The question addressed here is which of 9 crystals of space group Pnma that contain oxygen reaches a band gap of 3.3 eV, with a tolerance of 0.1 eV. It is answered by calculating the band gap with r2SCAN in VASP 6.6.1, candidate by candidate. Relaxation of the crystal structures had been carried out beforehand with PBE.

Each candidate is listed below with its previously known mean atomic mass.

```
candidate  mean atomic mass (u)
CdSnO3                     55.8
CaCO3                      20.0
LaYO3                      55.2
CaSO3                      24.0
CaSeO3                     33.4
ZnTeO4                     42.8
TiO2                       26.6
Li2HIO                     31.6
HfSO5                      41.5
```

For crystals of space group Pnma that contain oxygen, previous results show a tendency for the band gap to be smaller where the mean atomic mass is higher. This is used to guide the search.

1. Calculated first, CdSnO3 gives a band gap of 1.2 eV.
2. This lies below the target. With its lower mean atomic mass of 42.8 u, ZnTeO4 is calculated next and gives 1.5 eV.
3. With the value too low, TiO2 is chosen next for its lower mean atomic mass of 26.6 u. The calculation returns 3.4 eV.

The deviation from the target is within the tolerance, which identifies this crystal as the one sought.